Which of 10 films with (001) faces that contain oxygen has an electron affinity of 4.24 eV, within 0.10 eV? The electron affinity is calculated one candidate at a time with r2SCAN in VASP. All structures had first been relaxed using PBE. The band gap of each candidate is known from earlier calculations:

<table>
<tr><th>candidate</th><th>crystal structure</th><th>film</th><th>band gap (eV)</th></tr>
<tr><td>Ag2CO3(001)</td><td>P2_1/m</td><td>15.0 Å</td><td>1.07</td></tr>
<tr><td>YNbO4(001)</td><td>P2/c</td><td>10.6 Å</td><td>3.81</td></tr>
<tr><td>Ba2PbO4(001)</td><td>I4/mmm</td><td>20.1 Å</td><td>1.46</td></tr>
<tr><td>SiGeO4(001)</td><td>P2_1/c</td><td>9.4 Å</td><td>3.22</td></tr>
<tr><td>Si5S2O8(001)</td><td>–</td><td>9 Å, S at the surface</td><td>3.33</td></tr>
<tr><td>Ge3SeO5(001)</td><td>–</td><td>11 Å, Se at the surface</td><td>1.62</td></tr>
<tr><td>TiWO4(001)</td><td>P2_1/c</td><td>9.9 Å</td><td>0.42</td></tr>
<tr><td>TaAlO4(001)</td><td>C2/m</td><td>12.4 Å</td><td>4.32</td></tr>
<tr><td>GeO2(001)</td><td>rutile</td><td>4.4 Å</td><td>0.88</td></tr>
<tr><td>ZnO(001)</td><td>rock salt</td><td>13.0 Å</td><td>1.23</td></tr>
</table>

Earlier data on films with (001) faces that contain oxygen show a trend. A larger band gap mostly comes with a smaller electron affinity.

1. A first calculation on Ag2CO3(001) gives 5.27 eV.
2. To bring the value down, a crystal with a larger band gap is chosen. This is Ge3SeO5(001) (1.62 eV), which gives 5.01 eV.
3. From a straight line through the last two points, the target lies near a band gap of 3.25 eV. We take SiGeO4(001), at 3.22 eV, and get 4.30 eV.

This crystal is the one that was looked for.